This search runs through 13 crystals of space group I4/mcm to find a Debye temperature of 270 K, allowing 5 K. Calculations with SevenNet-0 in SevenNet 0.13.0 are done for one crystal at a time.

The table lists the mean nearest-neighbour distance of each candidate, taken from earlier calculations.

```
candidate,mean nearest-neighbour distance (Å)
V2Co,2.406
KBa4Sb3O,2.902
KBa4Bi3O,2.975
Th2Al,3.099
Ir3Ge,2.545
In2Co,2.705
Na2Zn,2.994
KBa4P3O,2.696
CoMo2,2.484
SrS2,2.451
Cs3MgBr5,3.048
Ba3HfO5,2.318
Ta2Co,2.574
```

For crystals of space group I4/mcm, earlier results indicate that the Debye temperature is mostly lower where the mean nearest-neighbour distance is larger. This serves as a guide.

For the first candidate, Ir3Ge, the calculated Debye temperature is 229 K. Since the value is too low, the search moves to a smaller mean nearest-neighbour distance. V2Co, with 2.406 Å, gives 361 K. Joining the last two results by a straight line gives a mean nearest-neighbour distance of about 2.502 Å for the target. CoMo2, whose mean nearest-neighbour distance is 2.484 Å, is the nearest remaining choice and gives 272 K. This is the crystal sought. The search ends after three runs.